**AlPt3 (Cu3Au type): in-plane stress against biaxial strain in the (111) plane**

For AlPt3 (Cu3Au type), the in-plane stress should be -4.439 GPa, within 0.700 GPa. Which biaxial strain in the (111) plane gives this? LAK calculations in VASP are used to find out. We can run the calculation at -2, -1, +1 and +2 % only.

First run: +2 %. Result: 6.173 GPa. At this point the value is too high. The next setting follows from a known fact: more stretching needs more tensile stress. So we take -1 %. This gives -4.011 GPa. This is within the tolerance. The search ends.